We determine the strain along [0001] under uniaxial stress at which NbPt6Mo (P-6m2) has a transverse strain of 0.65 %. The tolerance is 0.06 %. Calculations use PET-OMat-S as implemented in UPET 0.3.1. Calculations are available only at -2, -1, +1 and +2 %.

Our first run uses +1 % and returns −0.31 %.

The current result is too low. It is known that a crystal that is stretched in one direction usually shrinks across it. This points to −1 %, which yields 0.30 %.

A linear estimate from the last two runs points to about −2.1 %. We run the closest available setting, −2 %. This yields 0.64 %.

This is within the tolerance, so no further run is needed.

The full sequence of runs is summarized below.

```
strain (%)  transverse strain (%)
1                           −0.31
−1                           0.30
−2                           0.64
```